## Target band gap of AlN (wurtzite): scan in biaxial strain in the (10-10) plane

For AlN (wurtzite), the biaxial strain in the (10-10) plane is varied until the band gap is within 0.01 eV of 4.33 eV. All runs use PBEsol in PySCF 2.15.1. All structures had been relaxed beforehand using LDA. The data set contains runs at -0.8, 0, +0.8 and +1.6 % and at no other settings.

Starting value: 4.47 eV at 0 %. Since the result exceeds the target and one run cannot show the trend, +0.8 % is tried next. Result: 4.40 eV.

A linear estimate based on the last two runs gives +1.60 %. The closest available setting is +1.6 %. It yields 4.33 eV. This value meets the target within the tolerance, and the search is finished after three runs.